# Tuning the volume per atom of CoSi (P2_13) through the share of Si replaced by Al

The question here is which share of Si replaced by Al brings the volume per atom of CoSi (P2_13) to 12.131 Å³ within 0.060 Å³. It is answered with PET-OMat-S calculations in UPET. At settings other than 0, 37.5, 50, 75 and 100 %, no runs could be done.

The search begins at 37.5 %, and the result there is 11.251 Å³. This is too low, and one run does not show which way to go, so a second run is made at 0 %. It gives 10.859 Å³. The direction was wrong. A run on the other side, at 75 %, gives 11.748 Å³. Going in the same direction, the next run is at 100 %, since the last step was not large enough. The result is 12.123 Å³. The result lies close enough to 12.131 Å³ to count as a match, and the search stopped here.